For CsI (rock salt), we search for the biaxial strain in the (001) plane at which the minimum direct gap equals 3.836 eV within 0.010 eV. All runs use PBEsol in GPAW. Runs are possible at -3, -1.5, 0, +1.5 and +3 %, and at no other setting.

A first run at 0 % returns 3.910 eV.

The value is too high. A single run cannot show the direction, so a second run at -3 % follows and gives 3.985 eV.

Through the last two results, a straight line hits the target near +3.0 %. At +3 %, the nearest setting we can use, we get 3.776 eV.

The last two runs, joined by a straight line, reach the target near +1.3 %. The run at +1.5 %, the nearest setting, returns 3.841 eV.

With this run the target 3.836 eV is met within the tolerance. The search is complete after four runs.